# Finding the thickness of a film with (100) faces that gives GeO2 (rutile) a chosen band gap

For GeO2 (rutile), what thickness of a film with (100) faces gives a band gap of 2.159 eV within 0.020 eV? Calculations with PBEsol, done in Quantum ESPRESSO, will tell us. Only a fixed set of settings is available for the runs, namely 6.6, 8.9, 11.1 and 13.3 Å.

At 11.1 Å, the starting point, the calculation yields 2.013 eV. The result lies below the target, but from a single run the right direction is unknown. A run at 8.9 Å gives 2.163 eV. At 8.9 Å we get 2.163 eV, close enough to 2.159 eV, so the search ends after two runs.